The question addressed here is the pressure needed for the mean nearest-neighbour distance of YInPt2P (P4/nmm) to reach 2.603 Å within 0.004 Å. It is answered by PET-OMAD-S calculations run in UPET. Calculations are available only at 0, 5, 10 and 15 GPa.

A first calculation at 15 GPa yields 2.557 Å. It is known that pressure usually brings the atoms closer together. Given a result that is too low, the search continued with 10 GPa, which gave 2.578 Å. From a linear estimate through the last two points, the target lies at about 4.0 GPa. The next run therefore uses 5 GPa and gives 2.603 Å. This result, 2.603 Å at 5 GPa, meets the target of 2.603 Å, so the search ends after three runs.